### Finding the pressure that gives Al2GaInN4 (P-6m2) a chosen lattice parameter c

In this part I wanted to find out at which pressure the lattice parameter c of Al2GaInN4 (P-6m2) reaches 8.66 Å, within 0.01 Å. To answer this I ran calculations with PET-OMAD-S+D3(BJ) in UPET. My calculations are limited to the settings 0, 2, 4, 6 and 8 GPa.

At 0 GPa, where I began, the value came out as 8.82 Å. The value so far was too high. Since pressure usually shortens the lattice parameters, I moved to 4 GPa, which gave 8.73 Å.

The straight line through the two most recent points meets the target at about 7.1 GPa, so I chose 8 GPa as the nearest possible setting. This gave 8.66 Å. The result is within the tolerance, which ended the search after three runs.